Target: a uniaxial stress of -0.250 GPa (tolerance 0.050 GPa) for Cs2SeBr6 (Fm-3m), adjusted through the strain along [111] under uniaxial stress. Method: MACE-MPA-0+D3(BJ), MACE 0.3.16. The computed settings are restricted to -2.4, -1.2, +1.2 and +2.4 %.

The initial calculation at +1.2 % yields 0.229 GPa. Because more stretching needs more tensile stress and the present value is too high, setting -1.2 % was taken next. It gave -0.249 GPa. This meets the target within the tolerance, so the search terminates.